Among 9 crystals of three elements, which reaches a mean nearest-neighbour distance of 2.4308 Å to within 0.0300 Å? VASP calculations with r2SCAN, one candidate at a time, will tell. The mean atomic mass of each candidate is already known:

| candidate | structure | mean atomic mass (u) |
|---|---|---|
| TiSnSe4 | I-4 | 80 |
| LaCuPt4 | Cmmm | 164 |
| Nb2Pd3S8 | Pbam | 59 |
| Cu3PS4 | P-43m | 44 |
| TiSiO4 | P-3m1 | 23 |
| Pb5SeS4 | I4/mmm | 124 |
| La9Pd4Pt2 | P1 | 138 |
| BaSrPb4 | P2_1/m | 176 |
| Ta2NbW3 | Cmmm | 168 |

The mean atomic mass serves as a guide here, since earlier results for crystals of three elements show that a higher mean atomic mass mostly comes with a larger mean nearest-neighbour distance.

1. The first candidate is Cu3PS4, with a mean nearest-neighbour distance of 2.1665 Å.
2. The result is below the target. We move to a higher mean atomic mass and take TiSnSe4 (80 u), which gives 2.4269 Å.

This crystal is the one sought, and the search ends here.